Picking a crystal by maximum zone-centre phonon frequency without LO shift from among crystals of the CsCl type

Which of these 16 crystals of the CsCl type has a maximum zone-centre phonon frequency without LO shift of 60 cm⁻¹? We accept anything within 7 cm⁻¹ and check candidates one by one with MACE-MPA-0 calculations in MACE. We start from what earlier calculations tell us about the volume per atom of each candidate:

```
candidate  volume per atom (Å³)
TiAg                       17.8
MnW                        13.3
MnCo                       11.9
TaMo                       16.9
AlPd                       14.4
AlNi                       12.0
GdIn                       27.7
AlPt                       14.6
ZrCu                       17.5
CoPt                       13.7
CuAg                       15.1
VMn                        11.9
AgPb                       24.8
MgTa                       18.5
MnCd                       17.6
TiAu                       17.5
```

Earlier results give a useful rule for crystals of the CsCl type: where the volume per atom is larger, the maximum zone-centre phonon frequency without LO shift is mostly lower. We let this guide the choice.

Starting with AlPd, the maximum zone-centre phonon frequency without LO shift is 210 cm⁻¹. The result exceeds the target, so a larger volume per atom is needed. AgPb has 24.8 Å³ and gives 64 cm⁻¹. So this crystal is the one we wanted, and we are done.